# Finding the biaxial strain in the (110) plane that gives Ba2SnPbO6 (Fm-3m) a chosen mean nearest-neighbour distance

Which biaxial strain in the (110) plane gives Ba2SnPbO6 (Fm-3m) a mean nearest-neighbour distance of 2.2414 Å, within 0.0020 Å? Runs with PBEsol in GPAW 26.7.0 settle it. Calculations can be done at -1.6, -0.8, 0, +0.8 and +1.6 % and at no other setting.

The first run, at 0 %, gives 2.2462 Å.

The value so far is too high. Since stretching a crystal usually moves its atoms apart, the next setting is -0.8 %. It gives 2.2341 Å. Neither neighbour is within the tolerance: -0.8 % and 0 % bracket 2.2414 Å but both miss. Closest: 0 %, at 2.2462 Å. A straight line between the two gives roughly -0.32 %.